This search targets a mean nearest-neighbour distance of 2.1760 Å, within 0.0010 Å, for BaHf2PbO6 (Pmm2), varying the shear strain between [001] and [010]. All runs use r2SCAN in VASP. Calculations are available only at the following settings: 0, +2.25, +4.5 and +6.75 %.

Run 1 is made at +6.75 % and gives 2.1687 Å. The first run used the extreme setting at one end of the available range, and its value was already too low. Only settings on one side of it could therefore raise the value, and the next run used +4.5 %, which gave 2.1730 Å. A straight line through the last two runs reaches the target at about +2.9 %. The nearest available setting is +2.25 %, which gives 2.1781 Å. Neither +2.25 % nor +4.5 % gives a result within the tolerance of the target value, although the target of 2.1760 Å lies between their results and no setting lies between them. The best available result is 2.1781 Å, at +2.25 %. By linear interpolation, the target would be reached near +3.2 %.